To find the pressure at which Si11Ge3 (Imm2) has a density of 3.035 g/cm³ (within 0.010 g/cm³), I ran PBE calculations in CP2K. We can run the calculations at 0, 1.5, 3 and 6 GPa and at no other setting.

The first run, at 0 GPa, gives 2.963 g/cm³. So far the value is too low. The next setting follows from the fact that pressure raises the density, which points to 1.5 GPa. Its result is 3.015 g/cm³.

The change was in the right direction but fell short, so I continued to 3 GPa, which gives 3.065 g/cm³. Neither 1.5 GPa nor 3 GPa gets within the tolerance of the target value 3.035 g/cm³, although the target lies between their results and no setting lies between them. 1.5 GPa is nearer, at 3.015 g/cm³. Linear interpolation between the two gives about 2.1 GPa.